The question considered here is at which share of Nb replaced by Ti the density of Nb (bcc) reaches 7.6 g/cm³, to within 0.2 g/cm³. It is answered by calculations with PBE in ABINIT. Only the settings 0, 25, 50, 75 and 100 % are accessible to calculation.

A first calculation at 0 % yields 8.5 g/cm³.

A value that is too high at the extreme setting used first confines the search to one side. Accordingly, the next run is made at 50 % and gives 6.7 g/cm³.

Drawing a straight line through the two most recent results, one expects the target at roughly 25 %. At 25 %, the nearest setting to this, the value is 7.6 g/cm³.

The deviation from the target is within the tolerance, and the search ends here.